The task is to find, among 11 crystals of space group Pm, one whose shear modulus is 147 GPa within 3 GPa. Candidates are calculated one by one with PET-OMat-S, using UPET. Each candidate has a volume per atom known from earlier calculations. These values appear in the following table.

```
candidate      volume per atom (Å³)
ZrNi2IrSi4                     14.3
Si4GeSn2C5                     13.8
Al2Ga4As3P3                    22.2
Hf3Nb2Mo3N8                    11.1
Ni3Ag3Mo2                      14.6
Co2PdPtGe4                     15.1
Nb3Ni3Si2GeSn                  15.9
NbCrW2AsP                      15.2
CdHg5Se6                       30.7
Nb2InCoS2                      16.7
Nb2Mo2Se3S3                    18.8
```

For crystals of space group Pm, earlier results link a larger volume per atom to a lower shear modulus in most cases. The choice of the next candidate follows this rule.

1. We begin with ZrNi2IrSi4, which gives 59 GPa.
2. This is too low, so a crystal with a smaller volume per atom comes next: Hf3Nb2Mo3N8, with 11.1 Å³. It gives 146 GPa.

The crystal sought is therefore this one, found within the tolerance of the target after two runs.